### Matching a required effective electron mass within a set of crystals that contain tin

Out of 14 crystals that contain tin, the search looks for one with an effective electron mass of 0.19 mₑ ± 0.01 mₑ. Each candidate is calculated in turn with PBE in CP2K. The crystal structures were relaxed beforehand with r2SCAN. Each candidate's minimum direct gap has already been calculated. The values are given in the table below.

| candidate | structure | minimum direct gap (eV) |
|---|---|---|
| KLaSn2O6 | P4/mmm | 1.8 |
| Hf2SnPbO6 | Amm2 | 2.5 |
| Zn2GeSnO6 | C2/m | 1.6 |
| Si3Sn9O16 | C222 | 1.3 |
| HfSiGe2Sn4O16 | Fmmm | 1.3 |
| Hf3SnO8 | Pm-3m | 0.5 |
| SiGeSn2O8 | Imm2 | 1.8 |
| CdSnO3 | C2/m | 0.8 |
| Ge2SnO6 | C222 | 2.7 |
| Sn3N4 | I-43d | 0.4 |
| NaLaSn2O6 | I-42m | 1.9 |
| WSnO5 | I4mm | 2.2 |
| HfSnPb2O6 | P4/mmm | 2.4 |
| SrSn6N8 | Imm2 | 1.8 |

Among crystals that contain tin, a larger minimum direct gap has mostly gone with a larger effective electron mass in earlier results, and the search uses this as a guide.

The first calculation, for Si3Sn9O16, yields 0.46 mₑ.

As the result exceeds the target, the next candidate should have a smaller minimum direct gap. CdSnO3, with 0.8 eV, yields 0.19 mₑ.

The result is close enough to 0.19 mₑ, so this is the crystal that was looked for. The search took two runs.